# Screening crystals that contain cobalt by density of states near the Fermi level

We are looking among 8 crystals that contain cobalt for one with a density of states near the Fermi level of 0.557 states/eV per atom, give or take 0.020 states/eV per atom. Candidates are calculated one by one with r2SCAN in the unnamed code. Structural relaxation was done separately and earlier, with PBEsol. The table gives the mean atomic mass of each candidate, which is known in advance.

```
candidate   structure  mean atomic mass (u)
CoCuPt2          Pmmm                128.16
CoNiCu           I4mm                 60.39
CoNiPtRu         P4mm                103.44
La2Co3           Cmce                 90.92
Ba2VCoO6         Pmm2                 48.05
Co2NiMo2       I4/mmm                 73.69
FeCo3Ni3Pt      P-4m2                 75.48
CoRuSi2        P4/mmm                 54.04
```

For crystals that contain cobalt, earlier results point to a trend: the mean atomic mass and the density of states near the Fermi level mostly rise together. So a higher mean atomic mass suggests a higher density of states near the Fermi level, and we pick accordingly. The first candidate is La2Co3, and its density of states near the Fermi level comes out at 0.868 states/eV per atom. Too high. Next is CoRuSi2, whose mean atomic mass is lower at 54.04 u, and it gives 0.423 states/eV per atom. From the last two runs, a linear estimate suggests a mean atomic mass near 65.15 u. CoNiCu is closest among the rest at 60.39 u, and it comes out at 0.679 states/eV per atom. Summary of where the search ended: after three runs, the results and the guiding rule point to a mean atomic mass between 54.04 u and 60.39 u. None of the candidates we have not yet tried sits in that window. For reference, the nearest value we found was 0.679 states/eV per atom, for CoNiCu.